Goal: find the pressure at which the density of Zr3GaMo3Sn (R3) reaches 8.575 g/cm³, within 0.030 g/cm³. We run PBEsol calculations in CP2K. We can run the calculations only at 0, 3, 6, 9 and 12 GPa.

We start at 12 GPa and get 9.181 g/cm³. The value so far is too high. Since pressure raises the density, the next run moves to 6 GPa, which gives 8.898 g/cm³.

Drawing a straight line through the last two points puts the target near −0.8 GPa. At 0 GPa, the nearest option, we obtain 8.582 g/cm³. The result falls within the tolerance, and the search ends.